### Screening films with (100) faces by electron affinity

We look for a crystal with an electron affinity of 3.68 eV, give or take 0.20 eV, among 10 films with (100) faces. Each candidate is calculated in turn with revTPSS in VASP 6.6.1. We took the structures as relaxed with PBE and did not relax them again. The table below gives the band gap for each candidate, taken from earlier calculations.

```
candidate,crystal structure,film,band gap (eV)
GeSe2(100),Fdd2,6.9 Å,1.246
ZrO2(100),P4_2/nmc,9.1 Å,3.008
Al2SbAs(100),P-4m2,19.1 Å,0.634
GeSnO4(100),Cmmm,13.1 Å,0.791
Al5AsP4(100),I-4,17.6 Å,0.609
CsAuBr3(100),I4/mmm,15.9 Å,1.154
HfGeO4(100),Cmmm,9.8 Å,0.681
TiSiO4(100),Cmmm,9.5 Å,0.755
AlIn2N3(100),–,"10 Å, In at the surface",0.814
AlInSbN3(100),–,"10 Å, Sb at the surface",1.868
```

In films with (100) faces, as earlier results show, the electron affinity mostly decreases as the band gap becomes larger. This served as our guide in the search. The first candidate is CsAuBr3(100), and its electron affinity comes out as 5.10 eV. Since the value is too high, the next choice is AlInSbN3(100), with a larger band gap of 1.868 eV. Its result is 3.20 eV. Since the value is too low, the next choice is GeSe2(100), with a smaller band gap of 1.246 eV. Its result is 4.18 eV. After three runs, the search ends without a match. The results so far and the rule that guided the search both point to a wanted crystal with a band gap between 1.246 eV and 1.868 eV, but none of the candidates not yet tried falls in that range. The closest result was that of AlInSbN3(100), at 3.20 eV.